# BaScInSi2 (Cmmm): density of states near the Fermi level against biaxial strain in the (001) plane

Problem: find the biaxial strain in the (001) plane for which the density of states near the Fermi level of BaScInSi2 (Cmmm) equals 0.504 states/eV per atom within a tolerance of 0.004 states/eV per atom. Calculations use PBE in VASP. Consider only -2.4, -1.2, 0, +1.2 and +2.4 %, since runs at any other setting are not possible here.

The run at +2.4 % returns 0.479 states/eV per atom. At the outermost setting the value is too low. The remaining candidates all lie on one side, and the next is 0 %. This run gives 0.506 states/eV per atom. The result is within the tolerance of the target value, so no further run is needed. The search took two runs.